Problem: find a crystal among 11 carbon-doped crystals that contain germanium with a substitution energy of 2.18 eV, within 0.08 eV. Method: calculate the substitution energy with PET-OMat-S in UPET 0.3.1, candidate by candidate. For each candidate the change in volume per atom is already known from earlier calculations:

| candidate | crystal structure | defect | change in volume (%) |
|---|---|---|---|
| Hf3Ge3N8 | R3 | C-doped, cell of 28 atoms | 1.103 |
| Si2Ge3Sn | Imm2 | C-doped, +2.4% biaxial strain in the (001) plane, cell of 30 atoms | -2.705 |
| Pd2SiGe | Pmc2_1 | C-doped, cell of 32 atoms | -1.257 |
| SiGe2Sn | P3m1 | C-doped, cell of 36 atoms | -3.438 |
| Si3Ge4Sn | Amm2 | C-doped, cell of 32 atoms | -4.199 |
| GeS | R3m | C-doped, −3% biaxial strain in the (0001) plane, cell of 32 atoms | -0.179 |
| ZrSi2Ge3N8 | R-3m | C-doped, cell of 28 atoms | 0.769 |
| SiGe7 | P-43m | C-doped, cell of 64 atoms | -1.986 |
| Ge | diamond | C-doped, cell of 32 atoms | -3.964 |
| Si2GeN4 | P2_1/m | C-doped, cell of 28 atoms | 1.226 |
| Si4Ge5Pb | I-4m2 | C-doped, cell of 50 atoms | -2.847 |

Earlier results for carbon-doped crystals that contain germanium show that those with a larger change in volume per atom mostly have a higher substitution energy. This guides the choice.

First, C-doped Si3Ge4Sn is calculated. The result is 0.86 eV. Too low. A larger change in volume per atom should help, so the next candidate is C-doped Pd2SiGe, with a change in volume per atom of -1.257 %. It gives 4.13 eV. A straight line through the last two results puts the target at a change in volume per atom of about -3.011 %. Among the remaining candidates, C-doped Si4Ge5Pb comes nearest, with -2.847 %, and gives 1.45 eV. From a straight line through the two latest results, we expect the target near a change in volume per atom of -2.414 %. The nearest remaining candidate is C-doped Si2Ge3Sn, with -2.705 %, which gives 1.79 eV. Since the value is too low, we choose C-doped SiGe7, whose change in volume per atom is larger, at -1.986 %. Its result is 2.23 eV. No further crystals need to be checked, since this one is within the tolerance of the target.